Using PBE in VASP, we look for the biaxial strain in the (11-20) plane at which the mean nearest-neighbour distance of AgInTe2 (R3m) equals 2.812 Å to within 0.001 Å. Keep in mind that calculations can be run only at -0.8, 0, +0.8 and +1.6 %, so the answer has to be one of these settings.

The search begins at +0.8 %, with a result of 2.808 Å.

The result so far is too low, and stretching a crystal usually moves its atoms apart. On that basis the search continues with +1.6 %, which returns 2.811 Å. This is within the tolerance, so the search ends here.